### Minimum direct gap of AlIn2SbP2 (Imm2) as a function of strain along [001] under uniaxial stress

We determine, with r2SCAN in VASP 6.6.1, the strain along [001] under uniaxial stress at which AlIn2SbP2 (Imm2) attains a minimum direct gap of 0.60 eV to within 0.01 eV. The accessible settings are restricted to -1, 0, +1 and +2 %.

A first calculation at 0 % yields 0.69 eV. The result lies above the target. To find the direction, we calculate at +1 % and obtain 0.65 eV. A linear estimate from the last two runs points to about +2.3 %. We run the nearest setting, +2 %, and obtain 0.60 eV. This satisfies the tolerance, and the search is complete after three runs.